How the lattice parameter b of Si3Ge4Sn (Amm2) responds to share of Ge replaced by C

The aim is to find the share of Ge replaced by C at which the lattice parameter b of Si3Ge4Sn (Amm2) reaches 6.476 Å, within 0.080 Å. Calculations with PBE in GPAW answer this. Runs were possible only at the settings 0, 37.5, 62.5, 87.5 and 100 %.

At 37.5 %, the calculation yields 7.645 Å. The value is too high. A single run cannot show the trend, so we also run at 62.5 %. That gives 7.269 Å. The last change helped but was not enough. The next setting is 87.5 %, which gives 6.771 Å. The result moved toward the target but fell short. We continue to 100 %. This gives 6.463 Å. The result falls within the tolerance. In total, the search took four runs.